We look for the pressure at which NaI (rock salt) has a volume per atom of 29.34 Å³. A difference of 0.30 Å³ is allowed. The runs use PBE in SIESTA 5.4.2. The choice is limited to 0, 1, 2, 3 and 4 GPa. A run at a setting in between is not possible.

At 0 GPa, the first run gives 34.72 Å³.

With the value too high, and knowing that pressure lowers the volume per atom, we choose 1 GPa. This run gives 32.83 Å³.

We draw a straight line through the last two results. It meets the target near 2.8 GPa. We run at 3 GPa, the closest setting, and get 30.27 Å³.

A linear estimate puts the target at about 3.7 GPa. We choose the nearest setting, 4 GPa. The run gives 29.32 Å³.

It is within the tolerance. So four runs were enough to reach the target.